**Li2S (antifluorite): setting the elastic constant C11 by adjusting the pressure**

The aim was an elastic constant C11 of 159 GPa for Li2S (antifluorite), within 4 GPa, by adjusting the pressure. All runs were PBEsol calculations in Quantum ESPRESSO. We can run at 0, 5, 10, 15 and 20 GPa, but not at anything in between or beyond those.

I started at 0 GPa, which gave 86 GPa. The first run used a setting at one end of the range, and its result was too low. That leaves only the settings on one side, so I tried 10 GPa next, which gave 126 GPa.

Fitting a straight line to the last two runs points to about 18.2 GPa. The run at 20 GPa, as close to that as the settings allow, gave 161 GPa. That falls within the tolerance, so no further runs were needed.